### Solution sheet: thickness of a film with (001) faces and the electron affinity of MgO (rock salt)

We look for the thickness of a film with (001) faces that brings the electron affinity of MgO (rock salt) to 1.802 eV. A deviation of 0.020 eV is allowed. The method is PBE, in ABINIT. Runs are possible only at 4.3, 6.4, 8.5 and 10.6 Å.

We begin at 4.3 Å and get 1.964 eV. The first run sat at an end of the range. Its value was too high. So only the settings on one side are left. We try 8.5 Å next and get 1.706 eV. The target lies between the results at 4.3 Å and 8.5 Å. So the next run is at 6.4 Å, between them. It gives 1.798 eV. This is within the tolerance of the target value. We stop here after three runs.

The table below lists all runs in the order in which they were made.

| thickness (Å) | electron affinity (eV) |
|---|---|
| 4.3 | 1.964 |
| 8.5 | 1.706 |
| 6.4 | 1.798 |